# Selecting among crystals of space group Pnma by Young's modulus

Calculations with PET-OMat-S in UPET are run on one candidate at a time to find which of 15 crystals of space group Pnma has a Young's modulus of 362.5 GPa, within 8.0 GPa.

Values of the volume per atom for all candidates, taken from earlier calculations, appear in the following table.

| candidate | volume per atom (Å³) |
|---|---|
| AgBiS | 29.02 |
| Al2Ru | 14.13 |
| ZnSbS | 26.20 |
| LiNiP | 12.43 |
| ThNi | 21.46 |
| NiAgP | 14.07 |
| CoReP | 11.92 |
| NaAgSe | 21.98 |
| CaCuBi | 24.34 |
| Li2S | 14.44 |
| BaHfTe3 | 34.84 |
| TaVIr | 15.86 |
| SrMgO2 | 13.64 |
| HfTaSi | 17.72 |
| CoPdAs | 13.78 |

The choice of candidates followed a trend seen in earlier results for crystals of space group Pnma, where a larger volume per atom mostly comes with a lower Young's modulus.

The first candidate is Al2Ru, which gives 209.2 GPa. Being below the target, this calls for a smaller volume per atom. The next candidate is therefore CoReP, whose volume per atom of 11.92 Å³ leads to 363.9 GPa. This crystal is the one that was looked for, and the search stopped here.